This search looks for the share of Se replaced by S that gives NbMoSe4 (single layer) a formation energy of −1.035 eV/atom, with a tolerance of 0.010 eV/atom. All runs use r2SCAN in GPAW. Runs are available only at 0, 25, 50, 75 and 100 %.

A first calculation at 100 % yields −1.095 eV/atom.

Run one, at the end of the available range, fell short of the target. This left settings on a single side only. The next choice was 75 %, with a result of −1.040 eV/atom. This meets the target of −1.035 eV/atom within the tolerance, and the search stops after two runs.